The question here is at which share of Ca replaced by Pb the entropy at 298 K of CaTe (rock salt) reaches 46.27 J/(K·mol of atoms), within 0.80 J/(K·mol of atoms). We answer it with PBEsol calculations in VASP. Only the following settings are available for runs: 0, 25, 50, 75 and 100 %.

Our first setting is 25 %, which gives 44.52 J/(K·mol of atoms).

We are below the target, but one run does not give us a slope. At 50 %, the next run gives 48.51 J/(K·mol of atoms). The closest result is 44.52 J/(K·mol of atoms), from 25 %, but it is still outside the tolerance. The target 46.27 J/(K·mol of atoms) lies between the results for the neighbouring settings 25 % and 50 %, and a linear estimate places it at about 36 %.